The search covers 9 crystals that contain copper. Goal: an elastic constant C33 of 176 GPa, within 9 GPa. Each candidate is run separately with PBEsol in the unnamed code. Known from earlier calculations, the formation energy values of the candidates are as follows.

```
candidate      structure  formation energy (eV/atom)
TaCo2Cu           P4/mmm                     -0.1748
CuPtIrRu            P4mm                     -0.0302
Ti2Al2Cu2PdPt      P-4m2                     -0.6418
Ti5Cu3            P4/mmm                     -0.1027
CuGeAsS              R3m                     -0.2180
Sc2GaCu           P4/mmm                     -0.4665
ScCu2             I4/mmm                     -0.2557
AlCuC2O6             R-3                     -1.6125
AlNiCu2           P4/mmm                     -0.3023
```

For crystals that contain copper, a higher formation energy has mostly come with a higher elastic constant C33 in earlier results, and the choice uses this.

To begin, CuGeAsS was calculated. It gives 158 GPa. Too low. A crystal with a higher formation energy comes next: Ti5Cu3, at -0.1027 eV/atom. It gives 170 GPa. The search ends here, after two runs. This crystal is the one sought.